**Minimum direct gap of WMo3S8 (P-6m2) as a function of biaxial strain in the (0001) plane**

Sought: the biaxial strain in the (0001) plane that gives WMo3S8 (P-6m2) a minimum direct gap of 1.71 eV, within 0.02 eV. All runs were made with PBE+D3(BJ) in VASP. No settings other than -1, 0, +1 and +2 % were considered in the calculations.

The search is started at +2 %, where 1.35 eV is obtained.
A value that was too low was obtained in the first run, which used one of the two extreme settings. The remaining candidates all lay on one side, and 0 % was taken next. The result was 1.58 eV.
By a linear estimate from the last two runs, the target lies at about -1.1 %. The run is made at the nearest available setting, -1 %, and gives 1.70 eV.
This value lies within the tolerance, so the search was concluded after three runs.

In the table below, the runs described above are given in chronological order.

| strain (%) | minimum direct gap (eV) |
|---|---|
| 2 | 1.35 |
| 0 | 1.58 |
| -1 | 1.70 |